**Selection by effective electron mass among crystals that contain silver**

Of 10 crystals that contain silver, the one whose effective electron mass equals 1.09 mₑ to within 0.03 mₑ is to be identified. Calculations are done singly, with PBEsol using Quantum ESPRESSO 7.5.

The candidates and their minimum direct gap, as obtained in earlier calculations, are as follows.

```json
[
  {"candidate": "La4Cu2AgAuSe8 (P2)", "minimum direct gap (eV)": 0.947},
  {"candidate": "BeAg2SiO4 (Pc)", "minimum direct gap (eV)": 1.152},
  {"candidate": "SrAg2Se2 (P-3m1)", "minimum direct gap (eV)": 0.415},
  {"candidate": "HfAg2MoO6 (R-3)", "minimum direct gap (eV)": 1.014},
  {"candidate": "LiTa2AgO6 (R32)", "minimum direct gap (eV)": 1.986},
  {"candidate": "Cs2AlAgF6 (Fm-3m)", "minimum direct gap (eV)": 3.361},
  {"candidate": "Ta3AgO8 (Pmmn)", "minimum direct gap (eV)": 1.505},
  {"candidate": "Rb2InAgF6 (Fm-3m)", "minimum direct gap (eV)": 1.605},
  {"candidate": "LiAgH2O2 (Pma2)", "minimum direct gap (eV)": 1.881},
  {"candidate": "TaNbAg2O6 (Amm2)", "minimum direct gap (eV)": 1.511}
]
```

For crystals that contain silver, previous results indicate that the effective electron mass is mostly larger when the minimum direct gap is larger. This is used to order the candidates.

1. First, HfAg2MoO6 was calculated, giving 0.48 mₑ.
2. Too low. Following the rule of thumb, LiAgH2O2 was chosen next for its larger minimum direct gap of 1.881 eV, and it gave 1.08 mₑ.

The result matches the target of 1.09 mₑ, so this is the crystal that was looked for. The search took two runs.